Searching crystals that contain zinc for a given formation energy

One of 12 crystals that contain zinc is to be found whose formation energy is -0.69 eV/atom, to within 0.09 eV/atom. PBEsol calculations in VASP treat one candidate at a time.

Table: mean nearest-neighbour distance for each candidate, from earlier calculations.

```
candidate    structure  mean nearest-neighbour distance (Å)
Zn3Cd2HgTe6       P3m1                                 2.70
ZnSn3Te4         Pm-3m                                 3.07
ZnBeS2           P-6m2                                 2.17
ZnSn5BiAsP2       Amm2                                 2.61
ZnCdO2            Pmmn                                 2.16
MgZnBiSbN4       I-4m2                                 2.28
Zn2Cd2Se3S        Fmm2                                 2.43
ZnCdBi4Se8          C2                                 2.67
Na2CaZnF6       P4/mmm                                 2.19
ZnAlGa3CdO8        R3m                                 1.97
Mg3Zn4HgS8         R3m                                 2.36
Zn2GaInNi4        Pmmm                                 2.49
```

Since earlier results for crystals that contain zinc mostly pair a larger mean nearest-neighbour distance with a higher formation energy, the search is guided by the mean nearest-neighbour distance. The first candidate is ZnCdBi4Se8. Its formation energy comes out as -0.29 eV/atom. Since the value is too high, the next candidate has a smaller mean nearest-neighbour distance: Zn2GaInNi4, with 2.49 Å. Result: -0.25 eV/atom. Zn2GaInNi4 moved the result away from the target, against the rule of thumb. So mean nearest-neighbour distance is not all that counts. The search continues. Since the value is too high, the next candidate has a smaller mean nearest-neighbour distance: Mg3Zn4HgS8, with 2.36 Å. Result: -0.94 eV/atom. Drawing a straight line through the last two results gives a mean nearest-neighbour distance of about 2.41 Å. The closest remaining crystal is Zn2Cd2Se3S, at 2.43 Å, with -0.62 eV/atom. This crystal meets the target -0.69 eV/atom, and the search ends.